## Finding a crystal with a chosen maximum zone-centre phonon frequency without LO shift among crystals of space group P3m1 that contain phosphorus

Among 10 crystals of space group P3m1 that contain phosphorus, we look for one with a maximum zone-centre phonon frequency without LO shift of 433.0 cm⁻¹ within 10.0 cm⁻¹, calculating the maximum zone-centre phonon frequency without LO shift with PET-OMat-S in UPET 0.3.1 for one candidate at a time.

The table below lists the known mean atomic mass of every candidate.

| candidate | mean atomic mass (u) |
|---|---|
| InB2PN2 | 32.57 |
| GaIn2P3 | 65.38 |
| Al3SbAsP | 51.43 |
| GaBSbP3 | 49.20 |
| Ta3Nb5P8 | 78.45 |
| Ga3AsP2 | 57.67 |
| EuGeP2 | 71.63 |
| Ga5BP6 | 45.44 |
| AlIn2P2N | 55.43 |
| Al2In4Sb3P3 | 80.95 |

Earlier results establish a rule that holds for crystals of space group P3m1 that contain phosphorus: as the mean atomic mass rises, the maximum zone-centre phonon frequency without LO shift mostly falls. This rule steers the search.

Our first calculation, for GaIn2P3, gives a maximum zone-centre phonon frequency without LO shift of 344.8 cm⁻¹. The value falls short of the target, so we move to Ga3AsP2, whose mean atomic mass of 57.67 u is lower. It gives 354.7 cm⁻¹. This is too low, so we turn to a crystal with a lower mean atomic mass: Al3SbAsP, with 51.43 u, which gives 407.6 cm⁻¹. A linear estimate from the last two results places the target near a mean atomic mass of 48.43 u. The nearest remaining candidate is GaBSbP3 (49.20 u), which yields 631.9 cm⁻¹. None of the untried candidates has a mean atomic mass between 49.20 u and 51.43 u, the range in which the results so far and the search rule place the wanted crystal. The search therefore ends after four runs without finding it. The closest value belongs to Al3SbAsP, at 407.6 cm⁻¹.